# A target elastic constant C11 among crystals of three elements

There are 11 candidates, all crystals of three elements. The goal is an elastic constant C11 of 260.63 GPa, with a tolerance of 10.00 GPa. Calculations use PBEsol in CP2K, one crystal at a time.

Earlier calculations give the volume per atom of each candidate:

| candidate | volume per atom (Å³) |
|---|---|
| HfSO (P2_13) | 14.8 |
| TiCoSi (half-Heusler) | 14.0 |
| SrAg2S2 (I4_1/amd) | 23.3 |
| RbCdBr3 (cubic perovskite) | 33.4 |
| LaScO3 (P-6m2) | 18.5 |
| Li2TlCd (F-43m) | 19.3 |
| RbClO3 (R3m) | 17.9 |
| PbTiO3 (cubic perovskite) | 12.2 |
| Al2AsP (R3m) | 22.1 |
| TiSiS4 (I4_1/amd) | 18.9 |
| SrSiO3 (cubic perovskite) | 10.0 |

The choice is guided by earlier results for crystals of three elements. There, a larger volume per atom usually means a lower elastic constant C11.

The opening candidate, Al2AsP, yields 140.03 GPa.

The result is too low. Next is HfSO, with a smaller volume per atom (14.8 Å³). It gives 234.71 GPa.

Fitting a straight line to the last two points gives a volume per atom of about 12.8 Å³. PbTiO3, at 12.2 Å³, is the nearest match left. It yields 311.45 GPa.

By a linear estimate, the target lies near a volume per atom of 13.9 Å³. The next candidate is TiCoSi (14.0 Å³), the closest left. It gives 260.29 GPa.

This crystal fits the requirement. No further candidates are needed.